**Adjusting pressure to reach a set shortest interatomic distance in Mo (Pm-3m)**

This search looked for the pressure that brought the shortest interatomic distance of Mo (Pm-3m) to 2.540 Å, with a tolerance of 0.002 Å, using PBEsol in the unnamed code. Runs were possible only at the following settings: -2, -1, 0, 0.3, 0.7, 1.5, 3, 5, 7.5 and 10 GPa.

The first run, at 0 GPa, gave 2.572 Å. Because pressure usually brings the atoms closer together, a result that was too high indicated which side to search next. The workflow ran 0.3 GPa and obtained 2.568 Å. A straight line through the last two runs reached the target at about 2.40 GPa. The nearest setting available was 3 GPa, which gave 2.557 Å. A linear estimate from the last two runs put the target at about 7.17 GPa, so the next run was made at the nearest available setting, 7.5 GPa. It gave 2.540 Å. The tolerance was met at this point, and the search ended.